## Search over share of S replaced by Se for a target lattice parameter a of CdS (zinc blende)

This search looks for the share of S replaced by Se that gives CdS (zinc blende) a lattice parameter a of 6.066 Å ± 0.010 Å. The runs are made with PET-OMat-S in UPET. The available settings are limited to 0, 25, 50, 75 and 100 %.

The first run, at 75 %, gives 6.139 Å.

This is too high. One run does not show which way to go, so a second run follows at 50 %. It gives 6.071 Å. This meets the target of 6.066 Å. The search took two runs.